For MgSiN2 (P3m1), we look for the share of Si replaced by Sn that gives a density of 4.68 g/cm³ within 0.10 g/cm³. Each run is a calculation with PBEsol in the unnamed code. Only the settings 0, 25, 50, 75 and 100 % can be used in the calculations.

We begin at 0 % and obtain 3.07 g/cm³. An extreme setting was tried first. Its result falls short of the target, which leaves settings on one side only. Next: 25 %, with 3.70 g/cm³. A straight line through the last two runs reaches the target at about 64 %. The nearest available setting is 75 %, which gives 4.69 g/cm³. With 4.69 g/cm³ at 75 %, the target is met.